# Biaxial strain in the (001) plane needed to reach a target mean nearest-neighbour distance for Ba2TiTaO6 (P4/mmm)

Sought here is the biaxial strain in the (001) plane that gives Ba2TiTaO6 (P4/mmm) a mean nearest-neighbour distance of 2.161 Å within 0.001 Å. The values come from PBEsol in Quantum ESPRESSO 7.5. Sampling is restricted to -0.5, 0, +0.5 and +1 %, with nothing in between.

At 0 %, the first run gives 2.165 Å. The value so far is too high. Since stretching a crystal usually moves its atoms apart, the next run moves to -0.5 %, which gives 2.160 Å. The target of 2.161 Å is met within the tolerance, and the search is complete after two runs.